The question here is which biaxial strain in the (11-20) plane sets the minimum direct gap of Si3N4 (P31c) to 6.11 eV, within 0.01 eV, and we answer it with HSE06+D4 calculations in the unnamed plane-wave code. The calculations start from crystal structures relaxed with PBEsol. Calculations are possible at -1, -0.5, 0, +0.5 and +1 % and at no intermediate or further settings.

Our first run uses -1 % and returns 6.05 eV. A first result below the target at the outermost setting leaves only one direction open. The search therefore turns to 0 % and finds 6.17 eV. The last two runs, joined by a straight line, point to about -0.50 %. At -0.5 %, the nearest available setting, the result is 6.11 eV. This lies within the tolerance of the target, so the search ends.